### Tuning the volume per atom of ReWO6 (P4/mmm) by biaxial strain in the (001) plane

For ReWO6 (P4/mmm) I looked for the biaxial strain in the (001) plane that gives a volume per atom of 13.420 Å³, accepting a deviation of up to 0.040 Å³. The calculations were done with PBE in SIESTA. For this check, calculations are possible at -3.6, -2.4, -1.2 and 0 % only, and I cannot add intermediate settings.

Starting point: 0 %, with a result of 13.723 Å³. The value so far is too high. Since stretching a crystal usually gives it more volume, I moved to −2.4 %, which gave 13.121 Å³. A linear estimate from the last two points puts the target near −1.2 %. I ran the closest setting, −1.2 %, and got 13.420 Å³. The result is within tolerance of the target, so no further runs are needed. Total: three runs.